We are given 14 crystals that contain gallium and need one with a mean nearest-neighbour distance of 2.06 Å, to within 0.03 Å. Candidates are calculated one by one using r2SCAN+rVV10 in VASP 6.6.1. The candidates, with their known mean atomic mass, are:

\begin{tabular}{lrr}
\hline
candidate & structure & mean atomic mass (u) \\
\hline
Ga2Fe2Te5 & P-3m1 & 98.8 \\
Ga2SbAs & Pmn2\_1 & 84.0 \\
GaB2N3 & Fmm2 & 22.2 \\
Al2Ga2B3As7 & I-4m2 & 53.6 \\
Al2GaInAs2P2 & Cm & 56.3 \\
GaInTe2 & P-3m1 & 109.9 \\
Al2GaAsP2 & P3m1 & 43.4 \\
AlGaO3 & Pnma & 28.9 \\
GaBP2 & P-6m2 & 35.6 \\
Ga2In2SbAs3 & P3m1 & 89.5 \\
Li2GaAu & F-43m & 70.1 \\
Ga3AsSeS2 & Cm & 61.0 \\
GaIn4As3P2 & Imm2 & 81.6 \\
Ga3Sb2P & Imm2 & 80.6 \\
\hline
\end{tabular}

For crystals that contain gallium, a higher mean atomic mass mostly goes with a larger mean nearest-neighbour distance, as earlier results show. We use this to choose.

Starting with Ga2Fe2Te5, the calculation gives a mean nearest-neighbour distance of 2.66 Å. Too high, then. Next is Al2Ga2B3As7, whose mean atomic mass of 53.6 u is lower, and it yields 2.25 Å. By a straight line through the two latest results, the target lies near a mean atomic mass of 32.7 u. Trying GaBP2 (35.6 u) gives 2.08 Å. Since this crystal meets the target, the search is complete after three runs.